# Finding the biaxial strain in the (001) plane at which Cr2Tl (I4/mmm) has the wanted in-plane stress

The question for Cr2Tl (I4/mmm) is at which biaxial strain in the (001) plane its in-plane stress reaches −1.639 GPa, within 0.500 GPa. We answer it with PBE calculations in GPAW 26.7.0. The setup allows runs at -3, -1.5, +1.5 and +3 % only, and nothing in between.

Our first calculation was done at +1.5 %. It gives 2.743 GPa. Our current value was too high. Physics helps here: more stretching needs more tensile stress. That fixes the side of the next setting, −1.5 %, and the run there gave −1.856 GPa. That meets the target of −1.639 GPa within the tolerance, which ends the search after two runs.